We searched 12 crystals of space group P-6m2 for one with an elastic constant C33 of 226.8 GPa, within 20.0 GPa. Each candidate was calculated in turn with PBEsol in the unnamed plane-wave code.

For each candidate, the mean nearest-neighbour distance is known from earlier calculations, as shown in the following table.

```
candidate    mean nearest-neighbour distance (Å)
TiNi6Si4                                    2.28
K2ZnCdAs2                                   2.86
TiAlW                                       2.62
HfNb2VN4                                    2.15
TaRuGe                                      2.58
Ca6InAg                                     3.44
ScCu2N2Cl                                   2.08
RbPb2AsBr2                                  3.16
ScAl3C3                                     2.01
TaW2N3                                      2.19
HfNb3N4                                     2.20
Ti12GaIn2Sn                                 2.85
```

For crystals of space group P-6m2, earlier results show that the elastic constant C33 is mostly lower where the mean nearest-neighbour distance is larger. The search made use of this. We began with K2ZnCdAs2, which gives 32.4 GPa. The result falls short of the target. TaRuGe, with its smaller mean nearest-neighbour distance of 2.58 Å, gives 422.8 GPa. A linear estimate places the target near a mean nearest-neighbour distance of 2.72 Å. The closest remaining candidate is TiAlW, with 2.62 Å, which gives 417.6 GPa. To lower the result, we chose Ti12GaIn2Sn, whose mean nearest-neighbour distance is larger (2.85 Å). This gives 236.4 GPa. This crystal meets the target of 226.8 GPa, and the search ends.